**On the biaxial strain in the (001) plane required for a given minimum direct gap of ZnS (zinc blende)**

At what biaxial strain in the (001) plane does the minimum direct gap of ZnS (zinc blende) reach 2.145 eV, to within 0.009 eV? This question is addressed here by calculations with PBE in FLEUR. The structures used here are those obtained from a previous relaxation with PBEsol. The set of settings at which calculations were possible is limited to -1, 0, +1 and +2 %.

A first run is made at 0 %, giving 2.224 eV. Being too high, the first value calls for a second run, since the appropriate direction cannot be inferred from one result. At -1 %, the value is 2.231 eV. The previous step went in the wrong direction. The next run is therefore placed on the opposite side, at +1 %, and yields 2.139 eV. This meets the target: at +1 %, the value is 2.139 eV. Interpolating between the calculated points, a value of exactly 2.145 eV would correspond to roughly +0.93 %.